The aim here is to find the biaxial strain in the (010) plane at which Mg2ZnO3 (Immm) attains a volume per atom of 9.251 Å³, to within 0.020 Å³. The answer comes from calculations with rigid-ion Morse, run in LAMMPS. Calculations are available only at the following settings: -2, -1, 0, +1 and +2 %.

The search begins at 0 %, where the result is 9.367 Å³. It is well established that stretching a crystal usually gives it more volume. As the current result was too high, the setting −1 % was the sensible next choice, and it returned 9.252 Å³. That is close enough to the target of 9.251 Å³, so the search stops after two runs.